### Density of Cd3SeS2 (P3m1) as a function of biaxial strain in the (0001) plane

Using PET-OMAD-S in UPET 0.3.1, I searched for the biaxial strain in the (0001) plane at which Cd3SeS2 (P3m1) has a density of 5.18 g/cm³, within 0.01 g/cm³. I can only run the calculation at the following settings: -1.5, -0.75, 0, +0.75 and +1.5 %.

At 0 %, the first run gives 5.14 g/cm³.

So far the value is too low. Since stretching a crystal usually lowers its density, I moved to −0.75 %, which gives 5.18 g/cm³.

That result lies close enough to the target of 5.18 g/cm³, and the search stops after two runs.